### Searching crystals of three elements for a chosen mean nearest-neighbour distance

To find a crystal with a mean nearest-neighbour distance of 2.554 Å, within 0.020 Å, among 11 crystals of three elements, we calculate the mean nearest-neighbour distance of the candidates one by one, with r2SCAN+SOC in the unnamed code. For every candidate we already have the mean atomic mass, and the table gives it.

```
candidate          mean atomic mass (u)
TiNb2Ru3 (P4/mmm)                 89.48
NiPtSi2 (Pmc2_1)                  77.49
Cd4SeS3 (P3m1)                    78.10
ZrTi3N4 (I4/mmm)                  36.36
Ti2CuMo (P4/mmm)                  63.81
TiNb3N4 (Pmm2)                    47.83
BaAsF (Cmcm)                      77.08
BaAg2Ge2 (I4/mmm)                 99.67
CuSbTe2 (R-3m)                   110.13
NbV2C (Cmcm)                      51.70
Ti2NbGe6 (C222)                   69.38
```

Among crystals of three elements, a higher mean atomic mass has mostly gone with a larger mean nearest-neighbour distance in earlier results. We use this to decide which candidate to try. The first candidate is NiPtSi2, and its mean nearest-neighbour distance comes out as 2.317 Å. That is too low, so we turn to a crystal with a higher mean atomic mass: TiNb2Ru3, whose mean atomic mass is 89.48 u. It gives 2.693 Å. Treating the last two results as lying on a straight line, we expect the target near a mean atomic mass of 85.05 u. We take Cd4SeS3, whose mean atomic mass of 78.10 u is closest, and get 2.559 Å. That matches the target of 2.554 Å, so this crystal is the one sought.